The aim is to find, among 14 crystals that contain iron, one whose density of states near the Fermi level comes to 1.029 states/eV per atom, within 0.020 states/eV per atom. I ran PBE+rVV10L in VASP for one candidate at a time. All structures come from an earlier relaxation with PBEsol, and I used them as they were.

I already had the mean atomic mass of each candidate. The list follows.

| candidate | structure | mean atomic mass (u) |
|---|---|---|
| YScFe4 | F-43m | 60 |
| FeTe | NiAs type | 92 |
| Zn3FeNi3Ge | P4mm | 63 |
| FeCu2GeS4 | I-42m | 48 |
| Mn3Zn4Fe | P4/mmm | 60 |
| FeCo | Cmmm | 57 |
| LaFeO3 | cubic perovskite | 49 |
| FeNi3Ir3Ge | P4mm | 110 |
| Fe3Ge | Cu3Au type | 60 |
| LaFeO3 | R-3c | 49 |
| FeCo3Ni3Ge | P4mm | 60 |
| CrFeGe | P-62m | 60 |
| FeNiTe2 | P-3m1 | 92 |
| TaFeGe | P-62m | 103 |

The choice of candidates follows earlier results for crystals that contain iron: there, those whose mean atomic mass is higher mostly have a density of states near the Fermi level that is higher as well. First I calculated Mn3Zn4Fe and got 0.628 states/eV per atom. To bring the value up, I turned to a crystal with a higher mean atomic mass. That was TaFeGe, at 103 u, which gave 0.766 states/eV per atom. Since the result was too low, the next candidate needed a higher mean atomic mass. I chose FeNi3Ir3Ge, with 110 u, and got 1.024 states/eV per atom. This crystal is the one I was looking for, so the search ends here.